The mean nearest-neighbour distance of Nb3Sb (Pm-3n) depends on the strain along [001] under uniaxial stress, and the task is to find the setting at which it equals 2.691 Å within 0.002 Å. All calculations use PBEsol in GPAW. It should be kept in mind that the runs are restricted to the settings -3.6, -2.4, -1.2 and 0 %.

The first calculation, at -3.6 %, gives 2.650 Å. So far the value is too low. Since stretching a crystal usually moves its atoms apart, the next setting should lie on the side that corrects this, and -2.4 % was chosen. It gave 2.664 Å. By a linear estimate from the two most recent runs, the target lies at about -0.1 %. The calculation at the nearest available setting, 0 %, gives 2.692 Å. This is within the tolerance, and the search ends here after three runs.